Using PBE in GPAW 26.7.0, we calculate the minimum direct gap of 14 crystals that contain germanium one at a time until one comes to 3.116 eV, within 0.200 eV. The crystal structures had been relaxed with PBEsol before these calculations. For every candidate we already know the mean atomic mass, given in the following table.

| candidate | mean atomic mass (u) |
|---|---|
| GeSe (R3m) | 75.80 |
| GeO2 (Pa-3) | 34.88 |
| Si3GeO8 (R-3) | 23.74 |
| Hf3GeO8 (R-3) | 61.34 |
| Si3Ge5 (Pm) | 55.93 |
| SiGeN2O (Cc) | 28.95 |
| Mg4SiGeO8 (P3m1) | 23.28 |
| GePb2O6 (C2) | 64.78 |
| ZrSiGeN4 (Pm) | 35.42 |
| ZrGePbO6 (P2) | 51.89 |
| Ge2N2O (Cmc2_1) | 37.85 |
| Cs2GeSnBr6 (P4/m) | 93.66 |
| MgGeO3 (C2/m) | 28.99 |
| Si2GeO6 (C222) | 24.98 |

Among crystals that contain germanium, a higher mean atomic mass has mostly gone together with a smaller minimum direct gap in earlier results. This helps us decide which candidate to try.

We start with Si2GeO6, which gives 4.772 eV. That is too high, so next comes a crystal with a higher mean atomic mass: ZrGePbO6, whose mean atomic mass is 51.89 u. It gives 2.287 eV. The straight line through the last two results meets the target at a mean atomic mass of about 42.91 u, so Ge2N2O, with 37.85 u, comes next. It gives 3.014 eV. This crystal meets the target of 3.116 eV within the tolerance, which ends the search after three runs.